### The band gap of AlGa2N3 (P3m1) as a function of biaxial strain in the (0001) plane

We searched for the biaxial strain in the (0001) plane that brought the band gap of AlGa2N3 (P3m1) to 2.106 eV, to within 0.004 eV, using PBE calculations in VASP 6.6.1. Only a fixed set of settings was available for the simulations: 0, +0.5, +1 and +1.5 %.

Starting at 0 %, the calculation returned 2.186 eV. Since the first run, at one end of the settings, had landed too high, the remaining candidates all lay on one side of it. The calculation at +1 % followed and returned 2.134 eV. A straight line through the last two runs reached the target at about +1.54 %. The nearest available setting was +1.5 %, which gave 2.105 eV. That settled it. The result lay within the tolerance, and three runs had been enough.